### A search among films with (111) faces for a chosen ionisation energy

Goal: an ionisation energy of 7.7 eV, to within 0.2 eV. The candidates are 13 films with (111) faces. HSE06@PBE calculations in GPAW are run for one at a time. Each crystal structure was first relaxed with r2SCAN, then used in these calculations.

The band gap of every candidate is known from earlier calculations. Here they are.

| candidate | crystal structure | film | band gap (eV) |
|---|---|---|---|
| Mg3P2(111) | Pn-3m | 13.8 Å | 2.06 |
| K2S(111) | antifluorite | 4.2 Å | 2.70 |
| CdF2(111) | fluorite | 6.2 Å | 5.31 |
| Cs2SeBr6(111) | Fm-3m | 12.3 Å | 2.87 |
| Cs2SnCl6(111) | Fm-3m | 6.0 Å | 4.36 |
| Li2Se(111) | antifluorite | 17.4 Å | 3.99 |
| Rb2SnBr6(111) | Fm-3m | 6.1 Å | 2.84 |
| Cs2PtI6(111) | Fm-3m | 19.5 Å | 1.43 |
| Rb2PtI6(111) | Fm-3m | 19.3 Å | 1.28 |
| Rb2TeCl6(111) | Fm-3m | 6.1 Å | 3.52 |
| K2PtBr6(111) | Fm-3m | 11.5 Å | 2.33 |
| Mg2Si(111) | antifluorite | 11.0 Å | 1.00 |
| CaCl2(111) | fluorite | 11.5 Å | 6.48 |

A rule from earlier results applies to films with (111) faces. Those with a larger band gap mostly have a higher ionisation energy. So the band gap guides the choice.

We start with CdF2(111). The result is 9.9 eV.

That is too high. So a crystal with a smaller band gap comes next: Cs2SeBr6(111), whose band gap is 2.87 eV. It gives 6.8 eV.

The linear estimate is a band gap of about 3.58 eV. Nearest among the rest is Rb2TeCl6(111), with 3.52 eV. Its result is 6.6 eV.

For Rb2TeCl6(111), the value went the wrong way. So band gap alone does not decide the result. We continue. Since the result lies below the target, the next candidate has a larger band gap. It is Cs2SnCl6(111), at 4.36 eV, and it gives 7.8 eV.

That is close enough to 7.7 eV. The search ends after four runs.